**Screening crystals that contain zinc by band gap**

The aim is to find, among 16 crystals that contain zinc, a crystal whose band gap comes to 2.327 eV within 0.040 eV. The band gap of one candidate at a time is calculated with TASK in GPAW 26.7.0. The geometries come from an earlier relaxation with PBEsol and were kept as they were for the present calculations. The following table lists the candidates together with their mean atomic masses, which were available beforehand.

```
candidate       structure  mean atomic mass (u)
Zn4TeSe3            P-43m                 78.25
MgZnTe2               R3m                 86.22
CaHf4Zn2SnO12        Immm                 59.77
ZnCdTe2             P-4m2                108.25
ZnBe3Cd2Te3Se3       P31m                 78.08
Zn4Te2SeS            Amm2                 78.47
ZnO             rock salt                 40.69
Mg2ZnHgTe4             Cm                103.12
Zn4CdTe5               Cm                101.19
ZnBeTe2             P-4m2                 82.40
Mg2ZnHgSe4             Cm                 78.81
Zn2GaCuS4           I-42m                 49.03
ZnCdHgSe3            P3m1                102.55
Zn2GeSnO6              R3                 41.81
Mg2ZnHgS4              Cm                 55.35
MgZn2CdSe4           P3m1                 72.92
```

Since earlier results for crystals that contain zinc show that those with a higher mean atomic mass mostly have a smaller band gap, the mean atomic mass served as a guide in choosing the next candidate.

A first calculation, for Mg2ZnHgTe4, returns 1.895 eV.

The result is too low. A crystal with a lower mean atomic mass is chosen next, namely MgZnTe2, with 86.22 u, and the calculation gives 2.738 eV.

Drawing a straight line through the two most recent results places the target near a mean atomic mass of 94.46 u. The nearest remaining candidate is Zn4CdTe5 (101.19 u), which yields 2.309 eV.

That result matches the target of 2.327 eV, so this crystal is the one that was sought.